The question is which of 13 crystals with the rock-salt structure has a volume per atom of 9.34 Å³, within 1.00 Å³. The volume per atom is calculated with PBE+D3(BJ) in VASP, one candidate at a time. Each candidate's mean atomic mass, which is known in advance, appears in the following table.

| candidate | mean atomic mass (u) |
|---|---|
| CsH | 66.96 |
| PbSe | 143.09 |
| NaF | 20.99 |
| NaH | 12.00 |
| NaCl | 29.22 |
| LiF | 12.97 |
| InP | 72.90 |
| HfB | 94.65 |
| KF | 29.05 |
| CsCl | 84.18 |
| HfN | 96.25 |
| SiC | 20.05 |
| BiTe | 168.29 |

The choice was guided by earlier results for crystals with the rock-salt structure, in which a higher mean atomic mass usually accompanied a larger volume per atom. The search begins with CsH, which gives 31.70 Å³. Too high a value calls for a lower mean atomic mass, so LiF, with 12.97 u, follows and gives 7.94 Å³. A straight line through the last two results puts the target at a mean atomic mass of about 16.15 u. Of the remaining candidates, SiC comes closest with 20.05 u, and it gives 8.10 Å³. As the value is below the target, KF is chosen next for its higher mean atomic mass of 29.05 u, and it gives 19.12 Å³. The value being too high, the search turns to NaF, which has a lower mean atomic mass (20.99 u). Its calculated value is 12.34 Å³. The search ended without a match. Taken together, the results and the rule that guided the search place the sought crystal at a mean atomic mass between 20.05 u and 20.99 u, yet none of the remaining candidates falls within that interval. The closest value obtained was that of SiC, at 8.10 Å³.